The aim is to find, among 10 crystals that contain gallium, one with an elastic constant C13 of 51 GPa, within 2 GPa. We calculate the elastic constant C13 for one candidate at a time with HSE06 in VASP 6.6.1. Earlier calculations have already provided the formation energy for all candidates. They are:

| candidate | formation energy (eV/atom) |
|---|---|
| Al4GaAs3P2 (I-4m2) | -0.62 |
| GaBiTeO6 (P312) | -1.40 |
| Al4GaSb2As3 (I-4m2) | -0.46 |
| Ga2SiSe (I-42d) | -0.31 |
| GaAgSe2 (I-42d) | -0.59 |
| Ga2CuAgO4 (P-6m2) | -1.39 |
| AgGaS2 (P3m1) | -0.46 |
| Al4GaAs3N2 (I-4m2) | -0.52 |
| Ga2SiS (I-42d) | -0.32 |
| Ga2CdSiAs4 (I-42m) | -0.33 |

Since earlier results for crystals that contain gallium show a higher formation energy mostly going with a lower elastic constant C13, the search follows that pattern when choosing candidates.

First up is Al4GaAs3N2. Its elastic constant C13 comes out at 80 GPa.

The result is above the target, so the next candidate should have a higher formation energy. Ga2SiS, with -0.32 eV/atom, comes out at 52 GPa.

This is the crystal the search was after, found after two runs.